The question is at which biaxial strain in the (001) plane the mean nearest-neighbour distance of TiAl2 (Cmmm) reaches 2.688 Å, within 0.003 Å. This can be answered with calculations using PBE in the unnamed plane-wave code. Only the following settings can be run: -3.6, -2.4, -1.2 and 0 %.

At 0 % the result is 2.732 Å. Here it helps to recall that stretching a crystal usually moves its atoms apart. The value is currently too high, so the next run uses −2.4 % and gives 2.688 Å. That falls within the tolerance around the target, which ends the search.